## Finding a target effective hole mass among crystals of four elements

Candidates come from a set of 12 crystals of four elements, and TPSS calculations in VASP give the effective hole mass of each in turn until one reaches 3.73 mₑ, within 0.10 mₑ. All calculations use structures relaxed beforehand with r2SCAN. The following table lists the band gap for each candidate, taken from earlier calculations.

```
candidate    structure  band gap (eV)
Ca2NbBiO6         I4/m            2.1
TaNb2SbO10          Pm            1.6
ZrHfGe2O8           P2            3.3
Zn3TeSeS          Imm2            1.3
Hf2NbAlO8          I-4            3.1
BaCaCu4O4        I-4m2            1.6
CsHgAs3O6           R3            1.7
Sc3Al3Ga2P8       Cmm2            1.0
KScHf2O6          Amm2            3.6
Ti2SnPbO6       P4/mmm            1.2
Mg2SiGeO6           Cc            3.9
LaAl2BiO6       P4/mmm            3.2
```

For crystals of four elements, earlier results indicate that the band gap and the effective hole mass mostly rise together. The search therefore picks candidates by their band gap.

The first candidate is ZrHfGe2O8, with an effective hole mass of 1.59 mₑ. The result lies below the target. We move to a larger band gap and take Mg2SiGeO6 (3.9 eV), which yields 3.78 mₑ. This crystal matches the target of 3.73 mₑ, so no further candidate is needed.